The aim is to find, among 9 crystals that contain carbon, one with a shear modulus of 171 GPa, within 7 GPa. Candidates are calculated one by one with PBE in VASP. Previously calculated volume per atom for each candidate:

| candidate | volume per atom (Å³) |
|---|---|
| SiGeC6 (P-4m2) | 8.39 |
| V4CN3 (Pm-3m) | 8.79 |
| Ge2CSO (Cc) | 18.20 |
| HfSiC2 (P6_3mc) | 13.29 |
| Ta2NbCN2 (Amm2) | 11.82 |
| TiSi2C3 (I-4m2) | 11.41 |
| Si7SnC8 (Pm) | 11.16 |
| HfTaNbC3 (I4mm) | 11.63 |
| GePb4C3 (P-43m) | 22.51 |

Earlier results for crystals that contain carbon show that those with a larger volume per atom mostly have a lower shear modulus. This guides the choice.

1. The first candidate is Ge2CSO, with a calculated shear modulus of 35 GPa.
2. The result falls short of the target. Next is a crystal with a smaller volume per atom, Si7SnC8 (11.16 Å³), which gives 163 GPa.
3. To bring the value up, V4CN3 is taken next, with a smaller volume per atom of 8.79 Å³. It gives 172 GPa.

This is the crystal that was looked for, after three runs.